Which of 11 crystals that contain aluminium has an effective electron mass of 0.110 mₑ, within 0.010 mₑ? The effective electron mass is calculated with PBE in VASP for one candidate at a time. The table below summarises the band gap of the candidates, known from earlier calculations.

| candidate | band gap (eV) |
|---|---|
| Al3Ga2N5 (R-3m) | 2.015 |
| Sc2Al3GaN6 (P4mm) | 0.740 |
| Al3Sb2As (I-4m2) | 0.879 |
| Al2TlP3 (I-4m2) | 1.037 |
| Y3Sc2Al6InN12 (P31m) | 1.972 |
| Sc2Al3InN6 (Cm) | 1.664 |
| AlNi2SbO6 (R3) | 0.904 |
| AlAuSe2 (P6_3/mmc) | 0.897 |
| Al4P3N (R3m) | 0.412 |
| Al2InAs3 (P3m1) | 0.641 |
| Al7Sb3As4 (R3m) | 0.474 |

Among crystals that contain aluminium, a larger band gap has mostly gone with a larger effective electron mass in earlier results, and this guides the search.

The search starts with Y3Sc2Al6InN12, which gives 0.276 mₑ.

With the result above the target, Al2TlP3 is chosen for its smaller band gap of 1.037 eV. It gives 0.114 mₑ.

The crystal thus meets the target within the tolerance, and the search ended.